We searched 9 crystals of four elements for a crystal whose maximum zone-centre phonon frequency without LO shift equals 792 cm⁻¹ to within 20 cm⁻¹, calculating one candidate at a time with PBE in the unnamed code. For each candidate, the volume per atom was already available from earlier calculations and is listed here.

```
candidate,structure,volume per atom (Å³)
Cs2RbPb3I9,P-3m1,52.2
HfTi2TaSi4,Pmmm,15.7
Sr2LaNbO6,P4/mmm,16.4
NiCu3Au2Sn2,Pm,16.0
CsAu3SbCl,P3m1,35.8
TaInGe2O6,P4/mmm,13.5
Hf2Si2PI,P4mm,20.0
Sr2HfFeO6,Fm-3m,12.4
ZrTi2Pb3O9,Cmm2,14.3
```

Among crystals of four elements, earlier results showed that the maximum zone-centre phonon frequency without LO shift was mostly lower where the volume per atom was larger, and candidates were chosen accordingly.

The first candidate was Cs2RbPb3I9, for which the maximum zone-centre phonon frequency without LO shift came out as 119 cm⁻¹. The result was too low, so a crystal with a smaller volume per atom was chosen next: Sr2LaNbO6, with a volume per atom of 16.4 Å³. It gave 760 cm⁻¹. A straight line through the last two results placed the target at a volume per atom of about 14.6 Å³. Of the remaining candidates, ZrTi2Pb3O9 came closest (14.3 Å³) and gave 751 cm⁻¹. The result for ZrTi2Pb3O9 moved away from the target, against the rule of thumb, so the volume per atom did not determine the outcome by itself. The search continued. Since the value fell short of the target, the next candidate had a smaller volume per atom. This was Sr2HfFeO6 (12.4 Å³), which gave 792 cm⁻¹. This crystal met the requirement, and the search ended after four runs.